### Locating a crystal of a given elastic constant C13 among crystals that contain mercury

We ask which of 14 crystals that contain mercury has an elastic constant C13 of 56.35 GPa, within 1.00 GPa, and calculate the elastic constant C13 one candidate at a time with r2SCAN in the unnamed code. From earlier calculations, the mean nearest-neighbour distance of each candidate is known:

| candidate | structure | mean nearest-neighbour distance (Å) |
|---|---|---|
| Hg3TeS2 | P3m1 | 2.60 |
| CdHg2Se3 | P3m1 | 2.67 |
| Hg5Se2S3 | I-4m2 | 2.60 |
| ZnHg4S5 | I-4m2 | 2.50 |
| ZnHgS2 | P6_3mc | 2.39 |
| Cd5HgSeS5 | P31m | 2.56 |
| Hg2TeSe | R3m | 2.72 |
| CdHg2Te3 | P3m1 | 2.84 |
| Ag2HgSiTe4 | I-42m | 2.64 |
| Zn5HgTe5S | P3m1 | 2.59 |
| MgHg4S5 | I-4m2 | 2.53 |
| In2HgTe4 | I-42m | 2.83 |
| Cd5HgSe3S3 | P3m1 | 2.59 |
| Cd2HgSe2S | I-4m2 | 2.61 |

The choice follows a trend in earlier results for crystals that contain mercury: a larger mean nearest-neighbour distance usually comes with a lower elastic constant C13. We begin with CdHg2Se3, which gives 36.37 GPa. The result falls short of the target. We therefore pick ZnHg4S5, whose mean nearest-neighbour distance is smaller at 2.50 Å, and obtain 56.18 GPa. This crystal meets 56.35 GPa, and the search concludes.